### Finding the biaxial strain in the (001) plane at which WMo3S8 (Pmm2) has a desired band gap

This study addressed the biaxial strain in the (001) plane required for a band gap of 0.79 eV in WMo3S8 (Pmm2), within 0.01 eV. The band gap was calculated with LDA using SIESTA. All calculations used structures previously relaxed with PBE+D3(BJ). Only the settings 0, +0.8, +1.6 and +2.4 % were available for the calculations.

At +0.8 %, the initial run resulted in 0.75 eV. The value so far was too low, so a second calculation was performed at +1.6 % to determine the direction. This gave 0.79 eV. This met the target of 0.79 eV within the tolerance, completing the search after two runs.